At which shear strain between [001] and [100] does the electronic permittivity of AlGa2P3 (Imm2) reach 9.807, within 0.020? This is determined here through PBE calculations in the unnamed plane-wave code. Calculations are available only at the following settings: 0, +2.25, +4.5 and +6.75 %.

Starting at +4.5 %, the value obtained is 9.760. A second run is needed to find the direction, the first value being too low. It is made at 0 % and gives 9.693.

On a linear estimate from the last two runs, about +7.7 % is required. The run at +6.75 %, closest to this, gives 9.836. The results for the adjacent settings +4.5 % and +6.75 % enclose the target of 9.807, yet both lie outside the tolerance. The search thus ends without a match. The better of the two is +6.75 %, at 9.836. Linear interpolation between the results indicates a crossing at about +5.9 %.

For reference, every run from the preceding account is given below in the sequence in which it was made.

```
strain (%)  electronic relative permittivity
4.5                                    9.760
0                                      9.693
6.75                                   9.836
```